The aim here is to find the share of Zr replaced by Hf at which Sc3Zr3FeTe2 (Amm2) attains a lattice parameter c of 7.737 Å, to within 0.008 Å. The answer comes from calculations with MACE-MPA-0, run in MACE. Within this study, a crystal can be computed at 0, 33.3, 66.7 and 100 % only.

A first calculation at 33.3 % yields 7.760 Å. Because the value is above the target and its trend is not yet known, the next run is placed at 100 %. It gives 7.566 Å.

With the target enclosed by the runs at 33.3 % and 100 %, the search continues at 66.7 % and obtains 7.740 Å. The value is acceptably close to 7.737 Å, and no further runs are required. An interpolation between the calculated points places the exact value of 7.737 Å near 67.3 %.